Exercise: at which pressure does the lattice parameter b of Ti3TaSi4 (Pmmm) reach 4.2700 Å, within 0.0040 Å? We answer this with calculations using PBEsol in GPAW 26.7.0. Calculations are available only at 0, 1.5, 3 and 4.5 GPa.

At 0 GPa, the first calculation gives 4.3212 Å.

The value so far is too high. We know that pressure usually shortens the lattice parameters. So the next setting is 1.5 GPa, on the side this points to. It gives 4.2958 Å.

Fit a straight line to the last two points. The target falls at about 3.0 GPa. So the next run is at 3 GPa. It gives 4.2711 Å.

The target of 4.2700 Å is reached within the tolerance. The search ends after three runs.

The next table sums up every run described above. The order is the order of the runs.

```
pressure (GPa)   b (Å)
0               4.3212
1.5             4.2958
3               4.2711
```